Matching a desired bulk modulus across crystals that contain cadmium

Among 10 crystals that contain cadmium, we searched for one with a bulk modulus of 35.36 GPa, within 3.00 GPa, calculating one candidate at a time with SevenNet 0.13.0 at the SevenNet-l3i5 level. The formation energy of each candidate is known from earlier calculations and is listed in the following table.

| candidate | structure | formation energy (eV/atom) |
|---|---|---|
| Cd5Se4S | R3m | -0.630 |
| MgZnCdTe3 | P3m1 | -0.601 |
| Zn2CdHgS4 | P3m1 | -0.565 |
| Zn3CdS2O2 | Amm2 | -0.976 |
| ZnCdGe2O6 | R3 | -1.479 |
| GdCdHgPt | F-43m | -0.557 |
| MgZn7Cd2Te10 | Pm | -0.510 |
| Mg4CdO5 | I4/mmm | -2.286 |
| Cd3Sb2 | Pn-3m | 0.030 |
| Mn2Cd2Te3Se | P3m1 | -0.257 |

The choice among the candidates is guided by earlier results for crystals that contain cadmium, in which a higher formation energy mostly came with a lower bulk modulus.

A first calculation for GdCdHgPt gives 75.31 GPa.

The value lies above the target, and the next candidate, Cd3Sb2, has a higher formation energy of 0.030 eV/atom. It yields 32.75 GPa.

With this result, the search has found the crystal it was looking for, after two runs.